Which of 10 crystals that contain silicon reaches a minimum direct gap of 1.47 eV? A deviation of up to 0.20 eV is accepted. The candidates are calculated one after the other, using PW91 in VASP. Each crystal structure was first relaxed with PBEsol. The present values were calculated afterwards. Known mean atomic masses of the candidates:

| candidate | structure | mean atomic mass (u) |
|---|---|---|
| Cd4SiS6 | Cc | 60.92 |
| Zn4SiS6 | Cc | 43.81 |
| Si3GeC2 | C222_1 | 30.15 |
| SiGe4 | C2/m | 63.72 |
| MgZnSi2O6 | R3 | 24.18 |
| Si3Ge | R3m | 39.22 |
| SiC | wurtzite | 20.05 |
| SiGeN2O | P2_1 | 28.95 |
| Hg4SiS6 | Cc | 92.98 |
| SiO2 | P3_121 | 20.03 |

Earlier results for crystals that contain silicon show a trend. Those with a higher mean atomic mass mostly have a smaller minimum direct gap. This guides the choice of candidates. The search starts with SiO2. The calculated minimum direct gap is 6.02 eV. Since the value is too high, SiGe4 follows. Its mean atomic mass of 63.72 u is higher. The calculation gives 0.57 eV. The last two results define a straight line. It reaches the target near a mean atomic mass of 56.51 u. Cd4SiS6 is the nearest candidate left, at 60.92 u. It gives 1.56 eV. Its value meets the target of 1.47 eV within the tolerance. The search stops with this crystal.